Picking one of the crystals of space group P-6m2 that contain oxygen by its volume per atom

Using PBE in VASP, I went through 13 crystals of space group P-6m2 that contain oxygen one at a time to find one with a volume per atom of 15.56 Å³, allowing 0.60 Å³. I already had the mean atomic mass for all candidates:

```
candidate  mean atomic mass (u)
Ti5N2O3                      32
Ta2PbO3                     103
Zn2PtO3                      62
Zn5O3                        47
Sn2TeO2                      79
GeSb3O2                      78
ZnO5                         24
InSbO                        84
InBiO                       113
SrHfO                        94
Cd2SO                        68
InO2                         49
MgBe2SeO2                    26
```

Among crystals of space group P-6m2 that contain oxygen, earlier results showed mean atomic mass and volume per atom mostly rising together: a higher mean atomic mass usually meant a larger volume per atom. This guided the choice.

My first pick was Sn2TeO2, with a result of 23.24 Å³. Too high, so I moved to a lower mean atomic mass and tried Zn5O3, whose mean atomic mass is 47 u. The result was 15.92 Å³. That was within the tolerance of the target, so this crystal was the one I was looking for.